Hunting through crystals of space group R3 for a target band gap

Which of 9 crystals of space group R3 has a band gap of 3.6 eV, within 0.1 eV? I calculated the band gap with r2SCAN in GPAW, one candidate at a time. The atomic positions and cells had been relaxed with PBEsol before I ran these calculations. I started from the known mean atomic mass of each candidate:

```
candidate      mean atomic mass (u)
GaAu4Sn                         163
Y2AlGa3In2O12                    42
MgTi2GeO6                        29
HfZn2SnO6                        52
ScAl5N6                          22
Nb3V3GaGe                        72
Ni3PtSi4                         60
Al4Ni3Pt                         60
AlGa5Sb3As3                      80
```

In earlier results for crystals of space group R3, a higher mean atomic mass is mostly paired with a smaller band gap. I used that pattern to decide which candidate to try. I started with Al4Ni3Pt, which gives 0.0 eV. That is too low, so next comes a crystal with a lower mean atomic mass: MgTi2GeO6, with 29 u. It gives 1.7 eV. Since the value is too low, I chose ScAl5N6, with a mean atomic mass of 22 u, which is lower. The result is 4.4 eV. The window I ended up with runs from 22 u to 29 u. That is where the mean atomic mass of the crystal I wanted ought to fall, given the rule I followed and the numbers from three runs. But none of the candidates I had yet to try has a mean atomic mass inside it. The closest was ScAl5N6, at 4.4 eV.